## Search of crystals with the rock-salt structure for a specified value of density

From a set of 16 crystals with the rock-salt structure, a crystal with a density of 6.1 g/cm³ is sought, with a tolerance of 0.2 g/cm³. The density is computed for one candidate at a time using r2SCAN in the unnamed code.

Each candidate is listed below together with its mean atomic mass, which is already known.

```
candidate  mean atomic mass (u)
BiTe                        168
NaBr                         51
RbCl                         60
SrTe                        108
PbS                         120
RuSb                        111
LiCl                         21
GaSb                         96
CdBr                         96
CrGe                         62
ZrB                          51
YSb                         105
PdGe                         90
LaAs                        107
TiH                          24
GeF                          46
```

In earlier results for crystals with the rock-salt structure, those with a higher mean atomic mass have mostly shown a higher density. The search makes use of this relation when selecting candidates.

The search begins with NaBr. Its density is calculated to be 3.2 g/cm³. This is too low, so a crystal with a higher mean atomic mass is chosen next: YSb, with a mean atomic mass of 105 u. It gives 5.8 g/cm³. A linear estimate from the two most recent results puts the target near a mean atomic mass of 111 u. The nearest remaining candidate is RuSb (111 u), which yields 9.6 g/cm³. As the result is too high, a candidate with a lower mean atomic mass is taken next. For LaAs (107 u), the calculation gives 6.0 g/cm³. This is the crystal that was sought, and the search concludes here.